Calculations with r2SCAN, carried out in the unnamed code for one candidate after another, are used to find which of 10 films with (010) faces has an ionisation energy of 4.56 eV within 0.09 eV.

For every candidate the band gap is already known from earlier calculations. The table below collects these values.

```
candidate       crystal structure    film  band gap (eV)
ScAlN2(010)                Pna2_1   3.4 Å          2.493
CaF2(010)                    Pnma   3.6 Å          8.521
Sr2MgSb2(010)              Cmc2_1   8.8 Å          1.189
Ga2O3(010)                   Pbcn   7.5 Å          1.534
Mg2CdSeS2(010)             Cmc2_1   7.1 Å          3.049
Ga2InAsP2(010)               Imm2   6.0 Å          0.249
CdGeN2(010)                Pna2_1  10.3 Å          1.332
BaTiAg2S4(010)               I222  10.5 Å          1.046
Ga4CdBi4S(010)                R3m   6.6 Å          0.408
InAgS2(010)                Pna2_1  16.3 Å          1.326
```

Among films with (010) faces, a larger band gap has mostly gone together with a higher ionisation energy in earlier results, and the search makes use of this. The first candidate is Mg2CdSeS2(010), whose ionisation energy comes out at 6.47 eV. With the last value too high, Ga4CdBi4S(010) is taken next, as its band gap (0.408 eV) is smaller. The calculation yields 4.54 eV. Since this falls within the tolerance, the search is complete and this crystal is the answer.